Which biaxial strain in the (001) plane gives WSnO5 (Cm) a band gap of 2.174 eV, within 0.006 eV? Calculations with PBEsol, carried out in the unnamed plane-wave code, settle this. Calculations are available only at -0.75, 0, +0.75 and +1.5 %.

The first setting tried is 0 %. It gives 2.079 eV.

This value is too low. One run does not show which way to move, so a second run is made at -0.75 %. It gives 2.054 eV.

The value moved away from the target. A run on the opposite side, at +0.75 %, gives 2.126 eV.

The last two runs define a straight line that meets the target at roughly +1.75 %. The setting +1.5 % lies closest to this. It gives 2.172 eV.

This lies within the tolerance of the target, and the search ends.